Zn4SeS3 (P-43m): the pressure that gives a chosen volume per atom

For Zn4SeS3 (P-43m), the pressure is sought at which the volume per atom equals 18.16 Å³ to within 0.10 Å³. The runs use SevenNet-0+D3(BJ) in SevenNet 0.13.0. Calculations can be done at 0, 5, 10 and 15 GPa and at no other setting.

A first calculation at 0 GPa yields 20.27 Å³. It is known that pressure lowers the volume per atom. With the current value too high, the search continues at 10 GPa, which yields 18.17 Å³. This agrees with 18.16 Å³ to within the tolerance, and the search is complete.